Target: a volume per atom of 14.562 Å³ (within 0.030 Å³) for Si2GeO6 (C222). The biaxial strain in the (100) plane is varied and each setting is calculated with PET-OMat-S in UPET. The entries for this crystal cover -2, -1, 0, +1 and +2 % and no other settings.

The first run, at 0 %, gives 14.891 Å³. So far the value is too high. It is known that stretching a crystal usually gives it more volume. Accordingly -1 % is tried next and yields 14.736 Å³. A linear estimate through the last two points gives about -2.1 %, so the next run is at -2 %. It yields 14.581 Å³. This is within the tolerance of the target, and the search ends after three runs.